Sought here is the thickness of a film with (0001) faces that gives Y2O3 (R-3c) an electron affinity of 1.398 eV within 0.008 eV. The values come from PBE in Quantum ESPRESSO 7.5. Runs are possible only at 7.6, 10.1, 12.7 and 15.2 Å.

First run: 12.7 Å, giving 1.232 eV. With the value below target and no direction yet known, a run at 7.6 Å follows and yields 1.398 eV. The target of 1.398 eV is met within the tolerance, and the search is complete after two runs.